## YCuO2 (P6_3/mmc): finding the share of Y replaced by Ga that gives the wanted lattice parameter a

I looked for the share of Y replaced by Ga that gives YCuO2 (P6_3/mmc) a lattice parameter a of 3.5448 Å, allowing 0.0300 Å either way. The calculations use r2SCAN in VASP 6.6.1. The available runs cover 0, 25, 50, 75 and 100 % and nothing in between.

I start at 25 % and get 3.4052 Å. That is too low, and one run does not tell me which way to go, so I try 50 % next. It gives 3.2681 Å. The last step went the wrong way, so I try 0 %, on the other side. It gives 3.5310 Å. This lies close enough to the target of 3.5448 Å, and I stopped after three runs.